The aim is to find, among 15 films with (10-10) faces, one with a surface energy of 0.64 J/m², within 0.08 J/m². Candidates are calculated one at a time with PBEsol in VASP 6.6.1. Values of the mean nearest-neighbour distance from earlier calculations are collected below for all candidates.

| candidate | crystal structure | film | mean nearest-neighbour distance (Å) |
|---|---|---|---|
| Y(10-10) | hcp | 9.3 Å | 3.41 |
| TiNbC2(10-10) | R-3m | 4.5 Å | 2.03 |
| HgSe(10-10) | wurtzite | 7.5 Å | 2.59 |
| BaTaS3(10-10) | P6_3/mmc | 5.9 Å | 2.60 |
| Ga2InN3(10-10) | P-3m1 | 5.3 Å | 1.93 |
| HfNi2Sb(10-10) | P6_3/mmc | 10.8 Å | 2.48 |
| GaInS3(10-10) | R32 | 5.5 Å | 2.30 |
| Pt2Ge(10-10) | P-62m | 17.6 Å | 2.48 |
| CdSe(10-10) | wurtzite | 3.7 Å | 2.57 |
| NiTe2(10-10) | CdI2 type | 16.6 Å | 2.52 |
| ScAl3In2N6(10-10) | P31m | 4.9 Å | 1.89 |
| Cu3AuSn4(10-10) | P-3m1 | 3.6 Å | 2.57 |
| Ni2P(10-10) | P-62m | 5.0 Å | 2.21 |
| SrCaMg4(10-10) | P6_3mc | 11.0 Å | 3.25 |
| SbTe(10-10) | P-3m1 | 5.0 Å | 2.81 |

In earlier results for films with (10-10) faces, crystals with a larger mean nearest-neighbour distance mostly show a lower surface energy, and the candidates are chosen accordingly. First, HgSe(10-10) is calculated, giving 0.16 J/m². Pt2Ge(10-10) follows, as its mean nearest-neighbour distance of 2.48 Å is smaller and the last result was too low. The result is 1.60 J/m². Since the result is too high, CdSe(10-10) is chosen for its larger mean nearest-neighbour distance (2.57 Å). It gives 0.27 J/m². Since the result is too low, NiTe2(10-10) is chosen for its smaller mean nearest-neighbour distance (2.52 Å). It gives 0.63 J/m². Here the result falls within the tolerance, identifying this crystal as the one looked for.